## Finding the biaxial strain in the (0001) plane that gives SiGe7Sn4 (P3m1) a target in-plane stress

We search for the biaxial strain in the (0001) plane that sets the in-plane stress of SiGe7Sn4 (P3m1) to 1.631 GPa within 0.200 GPa. Each run uses GFN1-xTB in tblite. Calculations are available only at -1.6, -0.8, +0.8 and +1.6 %.

We begin with +0.8 %, which gives 0.803 GPa.

The current result is too low. It is known that more stretching needs more tensile stress. This points to +1.6 %, which yields 1.584 GPa.

It matches 1.631 GPa within the tolerance. The search ends after two runs.